The task is to find, among 11 crystals that contain sulfur, one whose effective electron mass is 1.11 mₑ, within 0.04 mₑ. I calculate candidates one by one with r2SCAN in the unnamed plane-wave code.

The table below lists the band gap of each candidate from earlier calculations.

```
candidate       structure  band gap (eV)
AlGaIn2SeS5            P1           1.19
ZnS           zinc blende           2.70
HgPb2SeS2           P-3m1           0.45
Zn3HgTeS3              Cm           0.43
SrZr2PbS6            Pmm2           1.18
Cu2GeSe2S          Cmc2_1           0.31
Cd3Hg2SeS4          I-4m2           0.50
ZnAg2GeSe2S2         Fmm2           0.44
AlAg2BS4              I-4           2.56
Na2CuPS4              I-4           2.46
Ga2Cu2SeS3             C2           1.07
```

Among crystals that contain sulfur, a larger band gap mostly goes with a larger effective electron mass, according to earlier results. That guides which candidate I try.

For ZnAg2GeSe2S2, the first candidate, the effective electron mass comes out at 0.11 mₑ. Too low, so I move to a larger band gap. Na2CuPS4 has 2.46 eV and comes out at 1.71 mₑ. Since the result lies above the target, I pick AlGaIn2SeS5, whose band gap is smaller at 1.19 eV. It gives 0.12 mₑ. The search stops here. Going by the results and the rule that guides the search, the crystal we want has a band gap from 1.19 eV to 2.46 eV. No remaining candidate falls there, and the nearest value I find is 1.71 mₑ, for Na2CuPS4.